**The biaxial strain in the (100) plane needed for a given in-plane stress of SiSe2 (Ibam)**

For SiSe2 (Ibam), the task is to find the biaxial strain in the (100) plane at which the in-plane stress comes to −0.719 GPa, give or take 0.090 GPa. The runs were done with PBE+D3(BJ) in VASP. One thing to be aware of is that the setting cannot be varied freely. Runs are possible at -1.5, -0.75, +0.75 and +1.5 % and at no other values.

I started at −0.75 %, which gives −0.439 GPa. The current result is too high, and more stretching needs more tensile stress. Putting those two together, the next setting to try was −1.5 %. It gave −0.902 GPa. No setting hits the target. The results for −1.5 % and −0.75 %, which are neighbours in the range, bracket −0.719 GPa, but neither is within the tolerance. The closer of the two is −1.5 %, at −0.902 GPa. A straight line between them reaches −0.719 GPa at about −1.20 %.